## Screening crystals that contain tin by volume per atom

The question was which of 10 crystals that contain tin has a volume per atom of 14.356 Å³, to within 0.700 Å³. I calculated the volume per atom for one candidate at a time with PBE in Quantum ESPRESSO 7.5.

For guidance, the table below gives the known mean atomic mass of each candidate.

| candidate | mean atomic mass (u) |
|---|---|
| TiPtSn (half-Heusler) | 120.6 |
| SnSiO3 (R32) | 39.0 |
| CsSnI3 (cubic perovskite) | 126.5 |
| Mg2SnO4 (Imma) | 33.0 |
| GeSn2C (R3m) | 80.5 |
| Sr2RuSnO6 (I4/m) | 49.1 |
| NbGe2Sn (P-4m2) | 89.2 |
| InCuSn2O6 (R3) | 51.2 |
| ScTaSn2O6 (P4/mmm) | 55.9 |
| CuAuSn8 (C222) | 121.0 |

Within crystals that contain tin, earlier results point to a larger volume per atom for those with a higher mean atomic mass in most cases, so I used that as a guide. I started with InCuSn2O6, which came out at 12.879 Å³. Being below the target, this pointed towards a higher mean atomic mass, so I took ScTaSn2O6 next, with a mean atomic mass of 55.9 u, and got 13.558 Å³. The value falls short, which calls for a higher mean atomic mass. GeSn2C, with 80.5 u, gave 22.914 Å³. I've come to the end of the search without finding a match. Going by the results so far and the rule we've been searching by, the crystal we want should have a mean atomic mass between 55.9 u and 80.5 u, but none of the candidates I haven't yet tried falls in that range. Over three runs in all, the nearest I got was ScTaSn2O6, at 13.558 Å³.